Among 10 crystals of space group P2/c, a crystal with a density of 5.2 g/cm³, within 0.2 g/cm³, is sought. Candidates are calculated one after another with PBEsol, using Quantum ESPRESSO 7.5.

For all candidates, the mean atomic mass is available beforehand, as listed below.

| candidate | mean atomic mass (u) |
|---|---|
| FeCo | 57.39 |
| ZrGeO4 | 37.98 |
| HfTi3O8 | 37.51 |
| Ta3NbC4 | 85.47 |
| ScNbO4 | 33.64 |
| InAgW2O8 | 59.86 |
| LaNbO4 | 49.30 |
| YNbO4 | 40.97 |
| ScTaO4 | 48.32 |
| ZrSiO4 | 30.55 |

Earlier results show a trend for crystals of space group P2/c: those with a higher mean atomic mass mostly have a higher density. Candidates are chosen with this in mind. The first crystal taken up is ScNbO4, and its density is found to be 4.9 g/cm³. The result lies below the target. Moving to a higher mean atomic mass, the next candidate is HfTi3O8 (37.51 u), which gives 5.2 g/cm³. This satisfies the tolerance, so the crystal is the one sought. The search required two runs in total.